Dependence of the surface energy of HfPtSi (Pnma) on thickness of a film with (001) faces

Calculations with GPAW 26.7.0 at the PBE level are used to find the thickness of a film with (001) faces at which HfPtSi (Pnma) has a surface energy of 2.145 J/m² ± 0.010 J/m². The permitted settings are 3.8, 7.6, 11.3 and 15.1 Å. No other values can be requested.

A first calculation at 11.3 Å gives 2.320 J/m². This is too high. A single run does not show which direction lowers the value, so a second run is made at 3.8 Å. It gives 2.140 J/m². This value meets the target within the tolerance, and the search is finished after two runs.